Dependence of the volume per atom of GeSn (Imm2) on strain along [010] under uniaxial stress

The target is a volume per atom of 28.893 Å³ ± 0.020 Å³ for GeSn (Imm2). The strain along [010] under uniaxial stress is varied, and each setting is evaluated with MACE-MPA-0 in MACE. No settings other than -2, -1, 0, +1 and +2 % are accessible in the calculations.

The search was started at 0 %, where a value of 29.061 Å³ was obtained. Because stretching a crystal usually gives it more volume, a result that is too high indicates on which side the next setting lies. −2 % was therefore run, giving 28.848 Å³.

With the target between the values at −2 % and 0 %, an intermediate setting of −1 % was chosen. This yielded 28.955 Å³. Neither −2 % nor −1 % gives a result within the tolerance of the target, although 28.893 Å³ lies between the two. No further settings are available between them. The best result is 28.848 Å³, obtained with −2 %, and the target corresponds to about −1.6 % on a straight line between the two results.